Finding the share of B replaced by Al that gives BN (P-6m2) its target volume per atom

This memo tracks a search: for BN (P-6m2), what share of B replaced by Al brings the volume per atom to 12.64 Å³ within 0.10 Å³? Each run uses rVV10 in Quantum ESPRESSO 7.5. We can run the calculations at 0, 16.7, 50, 83.3 and 100 % and at no other settings.

At 100 %, the first result is 12.93 Å³.

Run one was already at the end of the range, and the value was too high. That leaves one direction to go, so the next run used 50 %. Result: 11.22 Å³.

With the target somewhere between 50 % and 100 %, we pick 83.3 % from that range. It comes out at 12.64 Å³.

That is inside the tolerance, so the search stops here after three runs.

The table below lists every run from this memo in the order it was carried out.

| share replaced (%) | volume per atom (Å³) |
|---|---|
| 100 | 12.93 |
| 50 | 11.22 |
| 83.3 | 12.64 |